Search for CoNiCu2 (P3m1): at what biaxial strain in the (0001) plane is the density equal to 9.263 g/cm³, within 0.020 g/cm³? Each run is a PBE calculation in VASP 6.6.1. Runs are available only at -3, -2, -1 and 0 %.

Run 1 at 0 % gives 8.890 g/cm³.
So far the value is too low. The search moves to −1 % because stretching a crystal usually lowers its density. Result: 9.014 g/cm³.
By a straight line through the last two results, the target lies near −3.0 %. So the next run is at −3 %. It gives 9.271 g/cm³.
That is close enough to 9.263 g/cm³. Search done after three runs.